Aim: to find the biaxial strain in the (100) plane at which the volume per atom of Ga2In3As5 (I-4m2) reaches 26.847 Å³, within 0.030 Å³. Method: PBE calculations in VASP. Only the settings -1.5, -1, -0.5 and 0 % are available for the calculations.

First setting: 0 %. Result: 27.223 Å³.

At this stage the result is too high, and stretching a crystal usually gives it more volume. Setting −1 % is therefore run next. It gives 26.855 Å³. This meets the target of 26.847 Å³ within the tolerance, and the search stops here.